# Finding the share of Ge replaced by Si that sets the density of Co3NiGe2 (Pm)

Here the share of Ge replaced by Si is varied until the density of Co3NiGe2 (Pm) lies within 0.080 g/cm³ of 7.692 g/cm³. Every run uses r2SCAN and the program VASP. The calculations can be carried out only at the following settings: 0, 25, 50, 75 and 100 %.

We begin at 75 % and obtain 8.100 g/cm³.

We are above the target, but with only one point we cannot say which way to move. A run at 100 % gives 7.694 g/cm³. The value is now close enough to 7.692 g/cm³, and no further runs are needed.